For La2HfPbO6 (R-3), the pressure is sought that brings the volume per atom to 15.898 Å³, within 0.050 Å³, using r2SCAN calculations in the unnamed plane-wave code. No setting other than 0, 1.5, 3 and 6 GPa can be run.

The first run, at 0 GPa, gives 16.183 Å³. The current value is too high, and pressure lowers the volume per atom. This points to 1.5 GPa as the next setting. It gives 15.929 Å³. That result meets the target of 15.898 Å³ within the tolerance. The search stops after two runs.